Calculations with PBE, performed in VASP, are used to find the biaxial strain in the (0001) plane that brings the volume per atom of Ta2Nb2MoC5 (R-3m) to 11.345 Å³ within 0.020 Å³. The set of settings for which runs are possible is limited to 0, +1, +2 and +3 %.

A first run at +3 % gives 11.480 Å³. It is known that stretching a crystal usually gives it more volume. With the value so far too high, +2 % was therefore calculated next, giving 11.346 Å³. This result meets the target within the tolerance. The search was accordingly concluded, two runs having been made in all.